**Finding the biaxial strain in the (0001) plane that gives NaRhO2 (R-3m) the wanted mean nearest-neighbour distance**

Using PBEsol in VASP, we look for the biaxial strain in the (0001) plane at which NaRhO2 (R-3m) reaches a mean nearest-neighbour distance of 2.1084 Å, allowing 0.0010 Å either way. Runs can only be done at the following settings: -4.5, -3, -1.5 and 0 %.

We start at 0 % and get 2.1377 Å. We know that stretching a crystal usually moves its atoms apart. With the current value too high, that points toward −1.5 %, which comes out at 2.1269 Å. From a straight line through the last two points, the target should be at roughly −4.1 %. At −4.5 %, the nearest setting, we get 2.1089 Å. This falls inside the tolerance, so the search is finished.